The goal is a band gap of 0.513 eV for In2SeS (P3m1), within 0.008 eV, by adjusting the pressure. The runs below were done with PBE+D3(BJ) in the unnamed code. Of all the settings one might want, only 0, 1.5, 3 and 4.5 GPa can actually be computed.

At 1.5 GPa the result is 0.531 eV. That is too high, and from one run alone it is not clear which way to go, so a second run is made at 4.5 GPa. It gives 0.707 eV. Since the value moved away from the target, the next run is at 0 GPa, in the opposite direction. It gives 0.492 eV. The neighbouring settings 0 GPa and 1.5 GPa give results on either side of 0.513 eV, but both miss the tolerance, and there is nothing in between to try. The better of the two is 1.5 GPa, with 0.531 eV. Linear interpolation between them suggests the target would be reached at about 0.8 GPa.